For TaC (rock salt), the pressure is sought that gives a Young's modulus of 575.24 GPa, with a tolerance of 2.00 GPa. All runs use PBEsol in VASP 6.6.1. Only the settings 0, 2.5, 5 and 7.5 GPa are available for the calculations.

First setting: 7.5 GPa. Result: 597.97 GPa. The first run used an end setting of the range and its result was too high, so only settings on one side remain. The next is 5 GPa, which gives 586.50 GPa. On a linear estimate the target lies at about 2.5 GPa. Of the settings available, 2.5 GPa is nearest. It gives 574.83 GPa. With 574.83 GPa, the run at 2.5 GPa satisfies the target, so the search stops here after three runs.